# Screening crystals of three elements for a given density

Here 9 crystals of three elements are screened for a density of 9.5 g/cm³, within 0.2 g/cm³. The density of each candidate is computed separately with MACE-MPA-0 in MACE 0.3.16. The following table lists the mean atomic mass, which is known for every candidate.

```
candidate         structure  mean atomic mass (u)
Zr3SiO8                Pmm2                  35.8
Zn7HgS8                P3m1                  57.2
CaNiH3     cubic perovskite                  20.4
Cr8CN3                 C222                  39.2
TiNbO4               P2_1/c                  34.1
HfSnS4                 Imma                  70.9
BaZrAl8                C2/m                  44.4
Al2PtIr              P4/mmm                 110.3
CoNi3Ag4                R3m                  83.3
```

Earlier results for crystals of three elements show that those with a higher mean atomic mass mostly have a higher density. This guides the choice of candidates. BaZrAl8 is calculated first. The result is 3.6 g/cm³. Being below the target, this calls for a candidate with a higher mean atomic mass. Al2PtIr, at 110.3 u, gives 12.9 g/cm³. A straight line through the last two points indicates a mean atomic mass of about 86.2 u, and CoNi3Ag4, whose mean atomic mass of 83.3 u is the nearest among the rest, returns 9.5 g/cm³. The target was 9.5 g/cm³, and this result lies within the tolerance. This crystal is therefore the one that was sought.